The task was to find which of 14 crystals that contain sulfur had a density of 2.90 g/cm³, within 0.20 g/cm³. The density was calculated with WC in ABINIT for one candidate at a time. The mean atomic mass of each candidate was already known and is listed below.

```
candidate    structure  mean atomic mass (u)
Ag2S             Pn-3m                    83
LiScS2            R-3m                    29
CdZnS2           P-4m2                    60
KLiS            P4/nmm                    26
AgOsS3             R3c                    79
AlAgS2            P3m1                    50
CdZnS2            P3m1                    60
MgS          rock salt                    28
ZrS2          fluorite                    52
Nb3Ag2TeS6        Amm2                    68
Nb3Au2TeS6       P-62m                    83
CdZnS2             R3m                    60
GeS          rock salt                    52
ZnHg3TeSe2S         Pm                   123
```

The choice of the next candidate followed earlier results for crystals that contain sulfur, in which a higher mean atomic mass was mostly accompanied by a higher density. The calculation for the first candidate, ZnHg3TeSe2S, gave 7.37 g/cm³. Because the last result was too high, ZrS2, with a lower mean atomic mass of 52 u, was calculated next and gave 4.34 g/cm³. Since the value was too high, the next candidate had a lower mean atomic mass. This was LiScS2, with a mean atomic mass of 29 u, and it gave 2.78 g/cm³. That result matched 2.90 g/cm³ within the tolerance, so the search stopped after three runs.